### WMoC2 (Pmm2): setting the lattice parameter b by share of C replaced by P

This section looks for the share of C replaced by P that brings the lattice parameter b of WMoC2 (Pmm2) to 2.98 Å within 0.01 Å. Each run is a PBEsol calculation in GPAW. You can pick from 0, 6.25, 12.5 and 25 %, and no other settings are possible for the runs.

Our starting point is 6.25 %, with a result of 2.92 Å. Since the value is too low and one run gives no direction, we try 0 % next, which gives 2.89 Å. That step went in the wrong direction. Going to the other side, at 12.5 %, we get 2.94 Å. From the last two runs, a linear estimate puts the target at roughly 22.5 %. We run at 25 %, as close as we can get, and obtain 2.97 Å. This value is close enough to the target, and we stop after four runs.